In this example we have 8 crystals of space group P3m1 and want to find one whose elastic constant C11 is 66 GPa, within 6 GPa. The elastic constant C11 is calculated for one candidate at a time, using PET-MAD-S 1.6 in UPET.

Before we start, it helps to look at what earlier calculations tell us. The following table gives the volume per atom for each candidate.

```
candidate	volume per atom (Å³)
AlGa3In2Sb6	31.00
SiSn2Pb	32.65
HfWSi	17.73
Zn3HgTe2S2	25.60
Al3In3Sb5P	30.53
Mg2Zn3CdTe6	31.26
Al2GaBAs4	20.59
Hf3Mo3C2N4	11.24
```

A helpful pattern comes from earlier results for crystals of space group P3m1: when the volume per atom is larger, the elastic constant C11 is mostly lower. We use this to decide where to look.

The first candidate is Hf3Mo3C2N4, and the calculation gives an elastic constant C11 of 422 GPa.

This is too high, so we next try a crystal with a larger volume per atom: Mg2Zn3CdTe6, whose volume per atom is 31.26 Å³. It gives 68 GPa.

Since this result falls within the tolerance, we have found the crystal that matches 66 GPa, after two runs.